**On the biaxial strain in the (100) plane required for a given strain normal to the plane of TiTaV2C4 (P2/c)**

For TiTaV2C4 (P2/c), the biaxial strain in the (100) plane is sought at which the strain normal to the plane equals -0.388 % within a tolerance of 0.090 %. The calculations are done with r2SCAN in the unnamed plane-wave code. Runs are possible at -1.5, -0.75, +0.75 and +1.5 %, and at no intermediate or other setting.

Starting at -0.75 %, the calculation gives 0.436 %.

The current value is too high. It is known that a crystal that is stretched in a plane usually gets thinner across it, so the search continues with +0.75 %, which yields -0.431 %.

This lies within the tolerance of the target value, and no further runs are needed.